### Finding the biaxial strain in its plane that gives GeSeS (single layer) a chosen film height

Which biaxial strain in its plane gives GeSeS (single layer) a film height of 2.942 Å, within 0.004 Å? We answer this with PW91 calculations in VASP. Runs are available at -1.5, 0, +1.5 and +3 % and at no other setting, so the answer must be one of these.

The first run, at 0 %, gives 2.914 Å. Too low. With only one run we lack a direction, so we calculate at +3 % and find 2.860 Å. A linear estimate from the last two runs points to about -1.6 %. We run at -1.5 %, the closest setting we have, and get 2.940 Å. With this value inside the tolerance, the search is complete after three runs.